## Screening crystals that contain cobalt for a target density of states near the Fermi level

The search covers 12 crystals that contain cobalt for a density of states near the Fermi level of 0.240 states/eV per atom ± 0.030 states/eV per atom. Each candidate is calculated separately with BLYP in SIESTA. Geometries come from an earlier relaxation with PBE.

The table gives the known mean atomic mass of every candidate.

| candidate | structure | mean atomic mass (u) |
|---|---|---|
| Co2PdRuGe2 | P-6m2 | 78.44 |
| CrCo2Si | Heusler | 49.49 |
| InCo4Ge | P-6m2 | 70.53 |
| Co2NiSi6 | Immm | 38.34 |
| Fe2CoPd | R3m | 69.26 |
| Co2NiPdPt2 | C2/m | 112.19 |
| Fe4Co | I4/m | 56.46 |
| Fe2CoPd | P4/mmm | 69.26 |
| CoWGe | P-62m | 105.13 |
| Fe2CoPt | R3m | 91.43 |
| Co2NiRuSi4 | R-3m | 48.75 |
| MnCoNi2 | Pmmm | 57.81 |

Among crystals that contain cobalt, a higher mean atomic mass has mostly gone with a higher density of states near the Fermi level in earlier results. The search uses this to choose candidates. Starting with InCo4Ge, the calculated density of states near the Fermi level is 1.752 states/eV per atom. To bring the value down, Co2NiSi6 (mean atomic mass 38.34 u, so lower) is tried: 0.225 states/eV per atom. Co2NiSi6 gives 0.225 states/eV per atom, which meets 0.240 states/eV per atom. Total: two runs.